**Searching crystals of space group I-42m for a target formation energy**

To determine which of 11 crystals of space group I-42m has a formation energy of −0.593 eV/atom (tolerance 0.100 eV/atom), successive MACE-MPA-0 calculations were performed in MACE 0.3.16, one candidate at a time. The volume per atom of each candidate, as obtained in earlier calculations, appears in the table below.

| candidate | volume per atom (Å³) |
|---|---|
| Ta3NbGa4O16 | 12.58 |
| Zr3HfS8 | 20.97 |
| ScAl2InO6 | 9.95 |
| KYNb2O6 | 12.93 |
| KScHf2O6 | 12.90 |
| Zr2HfSnO8 | 11.70 |
| NaLaSn2O6 | 13.27 |
| Ge7Sn | 24.67 |
| HfAu4S4 | 22.96 |
| In4Sn3Pb | 28.75 |
| BaTiAl2O6 | 11.10 |

The selection relied on a trend seen in earlier results for crystals of space group I-42m, in which a larger volume per atom usually accompanies a higher formation energy.

For the first candidate, Ge7Sn, the calculation gave 0.022 eV/atom.

The result lies above the target. The next candidate, Zr3HfS8, has a smaller volume per atom (20.97 Å³) and gave −1.307 eV/atom.

A linear estimate based on the two latest results puts the target near a volume per atom of 22.96 Å³. The nearest remaining candidate is HfAu4S4, with 22.96 Å³, which yielded −0.298 eV/atom.

On the basis of the results obtained so far and the rule that guided the search, the sought crystal should have a volume per atom between 20.97 Å³ and 22.96 Å³. None of the untried candidates falls within this range. The closest value found was that of HfAu4S4, at −0.298 eV/atom.